Calculations with PBEsol in VASP were run one candidate at a time to find which of 13 crystals that contain magnesium gives an electronic permittivity of 3.77 within 0.10.

The table below records the band gap of each candidate, as obtained in earlier calculations.

```
candidate	band gap (eV)
LuYMgO4 (I4mm)	3.2
MgSiO3 (R3c)	5.4
MgGeO2 (R-3m)	0.9
MgS (zinc blende)	3.3
MgSc2S4 (spinel)	1.5
MgSiO3 (C2/c)	4.6
MgV2O6 (C2/m)	2.5
MgO (wurtzite)	3.4
La2MgGeO6 (R-3)	4.4
Mg3ZnSe3S (Amm2)	1.3
Mg2TiO4 (spinel)	4.5
Mg3ZnTe4 (P-43m)	1.8
MgZn2Se2S (I-4m2)	1.8
```

Among crystals that contain magnesium, earlier data showed band gap and electronic permittivity mostly moving in opposite directions: a larger band gap usually meant a lower electronic permittivity. Candidates were picked accordingly.

MgSc2S4 was calculated first. Its electronic permittivity came out at 6.61. The value was above the target. La2MgGeO6 followed, with a larger band gap of 4.4 eV, and yielded 4.74. Too high. The next candidate, MgSiO3 (R3c), had a larger band gap (5.4 eV) and gave 3.35. The last two results, joined by a straight line, indicated a band gap of roughly 5.1 eV. The next candidate was MgSiO3 (C2/c) (4.6 eV), giving 2.82. The rule of thumb failed for MgSiO3 (C2/c), whose result moved further from the target. The band gap was clearly not the only influence, and the search proceeded. To bring the value up, a smaller band gap was needed. Mg2TiO4, at 4.5 eV, was calculated and returned 3.78. The requirement was met, and no further crystals were examined.